This search covers 11 crystals that contain nitrogen. We seek a longitudinal speed of sound of 4.6 km/s within 0.1 km/s. Each candidate is calculated in turn with PET-MAD-S 1.6 in UPET.

Earlier calculations give the volume per atom of each candidate:

| candidate | volume per atom (Å³) |
|---|---|
| Si5PbN8 (Pm) | 11.4 |
| ZrHf4N5 (I4/mmm) | 11.7 |
| Sr3SbN (Pm-3m) | 27.8 |
| Nb3Mo2N5 (R-3m) | 10.6 |
| BeSiN2 (Pca2_1) | 8.5 |
| Hf3Si3N8 (R3) | 11.6 |
| ZrV5CN5 (P3m1) | 9.1 |
| TaNbN (P31m) | 13.4 |
| YGaN2 (P4/mmm) | 12.5 |
| Zr3Hf3CN5 (P2/m) | 12.1 |
| GaIn2N3 (P3m1) | 14.2 |

Among crystals that contain nitrogen, those with a larger volume per atom mostly have a lower longitudinal speed of sound, according to earlier results. The search uses this trend. First, Hf3Si3N8: the longitudinal speed of sound is 5.9 km/s. This is too high, so a crystal with a larger volume per atom is next: GaIn2N3, with 14.2 Å³. It gives 6.0 km/s. The result for GaIn2N3 moved away from the target, against the rule of thumb. So volume per atom is not all that counts. The search goes on. Since the value is too high, we try Sr3SbN. Its volume per atom of 27.8 Å³ is larger. The result is 4.6 km/s. It meets the target within the tolerance. The search ends after three runs.